# Identification of a crystal with a given minimum direct gap from among crystals that contain germanium

From 11 crystals that contain germanium, a crystal is to be identified whose minimum direct gap is 0.58 eV, within 0.10 eV. The minimum direct gap is obtained one candidate at a time from LDA calculations in VASP.

For each candidate, the mean nearest-neighbour distance has already been calculated. The values are as follows.

```
candidate,structure,mean nearest-neighbour distance (Å)
ScGe2SbSe5,P3m1,2.70
GeF2,fluorite,2.33
TaAlSiGeO8,I-4m2,1.72
ScGe2SbS5,P3m1,2.59
TiGe2O6,C222,1.74
Ti3GeO8,P312,1.78
HfGe5N8,R-3m,1.93
Zr2GeO6,Immm,2.10
ScGe2SbTe5,P3m1,2.89
WSiGeO6,P2,1.69
SiGeS4,P-4m2,2.19
```

Among crystals that contain germanium, the minimum direct gap has in earlier results mostly fallen as the mean nearest-neighbour distance rises, and the search is guided accordingly.

1. The first candidate is TiGe2O6, whose minimum direct gap comes out as 4.21 eV.
2. As the value exceeds the target, the next candidate should have a larger mean nearest-neighbour distance. This is ScGe2SbSe5, at 2.70 Å, which gives 0.56 eV.

This lies within the tolerance, and the crystal is accordingly the one sought.